Let's find, for Cs3Bi2Br9 (P-3m1), the strain along [1-100] under uniaxial stress at which the effective hole mass is 1.11 mₑ, allowing 0.01 mₑ either way. The calculations are done with PBE+D4 in VASP. These calculations start from structures relaxed earlier with another method, namely PBEsol. Here the choice is fixed in advance: a run is possible at 0, +1.5, +3 and +4.5 % and at no other setting.

The first run, at 0 %, gives 1.25 mₑ. Look at where we started: an end of the range, and the value was already too high. Only one direction is left, so we go to +1.5 %, which gives 1.18 mₑ.

From a linear estimate based on the last two runs, the target should be near +3.0 %, so the next run is at +3 %, the nearest available, giving 1.11 mₑ. That is within the tolerance, so we stop.